### A crystal with a set effective hole mass, chosen from crystals of space group I2_12_12_1 that contain phosphorus

One candidate at a time, PBEsol calculations in VASP give the effective hole mass of 11 crystals of space group I2_12_12_1 that contain phosphorus, with the aim of reaching 0.23 mₑ within 0.01 mₑ. For each candidate, the band gap is already known from earlier calculations and is given below.

```
candidate  band gap (eV)
PNO                 5.10
ZnSiAsP             1.01
MgSiAsP             1.08
BeGeAsP             0.59
MgSnAsP             0.86
ZnSnAsP             0.31
GaInAsP             0.38
MgGeAsP             1.16
ZnSiSbP             0.37
MgSnSbP             0.41
CaSiAsP             0.89
```

Among crystals of space group I2_12_12_1 that contain phosphorus, a larger band gap has mostly gone with a larger effective hole mass in earlier results, and the search uses this as a guide.

The first result is that of ZnSnAsP: 0.07 mₑ. With the value too low, a candidate with a larger band gap follows. MgSnAsP, whose band gap is 0.86 eV, gives 0.20 mₑ. According to a straight line through the last two results, a band gap of about 0.99 eV should meet the target. The closest of the remaining crystals is ZnSiAsP, with 1.01 eV, which gives 0.23 mₑ. This matches the target of 0.23 mₑ, so the search stops with this crystal.